So for Ti2GeSnO8 (P3), we're looking for the pressure where the mean nearest-neighbour distance comes out at 1.7772 Å, within 0.0008 Å. The runs are r2SCAN, done in VASP. We can't pick any setting we like. We can run at 0, 1.5, 3 and 6 GPa, and only there.

We start at 0 GPa. That gives 1.7846 Å.

The last value was too high. We know pressure usually brings the atoms closer together. That tells us the side to search. 3 GPa is next, and it gives 1.7774 Å.

That is within the tolerance. We stop here.